# Tuning the lattice parameter b of CsSnBr3 (Pnma) by share of Br replaced by Cl

We want the share of Br replaced by Cl at which CsSnBr3 (Pnma) has a lattice parameter b of 4.447 Å, with a tolerance of 0.010 Å. Each run is an HSE06 calculation in the unnamed code. Runs can be done at 0, 16.7, 58.3, 91.7 and 100 %, and at no other setting.

At 100 %, the first run gives 4.364 Å. The result of the first run, made at the edge of the range of settings, was below the target. This leaves settings on one side only. Of these, 91.7 % is run next, with the result 4.386 Å.

A straight line through the last two runs reaches the target at about 68.7 %. The nearest available setting is 58.3 %, and it gives 4.451 Å. This result is within the tolerance, and the search ends after three runs.